**Target effective electron mass among crystals that contain bismuth**

Goal: an effective electron mass of 0.689 mₑ, within 0.030 mₑ, among 10 crystals that contain bismuth. One candidate per run, calculated with PBEsol in VASP. Earlier calculations give the band gap of each candidate:

| candidate | structure | band gap (eV) |
|---|---|---|
| YCu3Bi2O6 | C2/m | 1.6 |
| Ga2InBiO6 | R3 | 1.6 |
| Li6BiAsO8 | P2 | 2.0 |
| NaLiBi2Te4 | I-4m2 | 0.3 |
| Cs2CuBiBr6 | Fm-3m | 0.5 |
| Ca4BiAsO | Cmcm | 0.9 |
| Ga2InBiO6 | P-3m1 | 0.8 |
| Li12BiSb3 | Pm-3m | 0.5 |
| AlCoBi2O6 | R3 | 0.7 |
| Li2InBiS4 | C2/m | 1.3 |

In earlier results on crystals that contain bismuth, band gaps and effective electron masses mostly rise together, a larger band gap going with a larger effective electron mass. The search relies on this.

The first candidate is NaLiBi2Te4, with an effective electron mass of 0.057 mₑ. Too low. A candidate with a larger band gap is next, Ca4BiAsO (0.9 eV), which gives 0.231 mₑ. This is too low, so the next candidate has a larger band gap: YCu3Bi2O6, with 1.6 eV. It gives 1.665 mₑ. From a straight line through the last two runs, the target lies near a band gap of 1.1 eV. Li2InBiS4 (1.3 eV) is nearest among the rest and gives 0.713 mₑ. This crystal is the match, found after four runs.